Calculations with r2SCAN+rVV10 in VASP, one candidate at a time, are used to find which of 13 crystals of three elements has an effective hole mass of 0.74 mₑ, within 0.05 mₑ.

We start from known values. The band gap of each candidate has been calculated before, and the table shows the results.

| candidate | structure | band gap (eV) |
|---|---|---|
| Cd3Te2Se | Imm2 | 0.976 |
| BiClO | P4/nmm | 2.986 |
| Ga6AsN5 | R32 | 0.330 |
| Hg3SeS2 | C2 | 1.283 |
| Na3SbO4 | P-43n | 2.947 |
| Ce2TiO6 | P-3m1 | 1.251 |
| WMo3S8 | Pmm2 | 1.005 |
| Ge2Bi2Se5 | P-3m1 | 0.598 |
| WMoSe4 | Pmma | 0.999 |
| Sb4Te3S3 | Cm | 0.752 |
| TaTl3O4 | I-43m | 2.783 |
| Mo4TeS7 | R3m | 1.017 |
| B6AsN5 | R32 | 1.895 |

We can be guided by a trend seen before in crystals of three elements: those with a larger band gap mostly have a larger effective hole mass.

The first candidate is Sb4Te3S3, and its effective hole mass comes out as 0.35 mₑ. The result is below the target. The next candidate should have a larger band gap, so we take Ce2TiO6 (1.251 eV) and obtain 1.03 mₑ. The linear estimate from the last two results is a band gap of about 1.038 eV. We take Mo4TeS7, whose band gap of 1.017 eV is nearest, and obtain 0.89 mₑ. This is too high, so we turn to a crystal with a smaller band gap: Cd3Te2Se, with 0.976 eV. It gives 0.21 mₑ. This is too low, so we turn to a crystal with a larger band gap: WMo3S8, with 1.005 eV. It gives 0.73 mₑ. This crystal meets the requirement, and we stop here after five runs.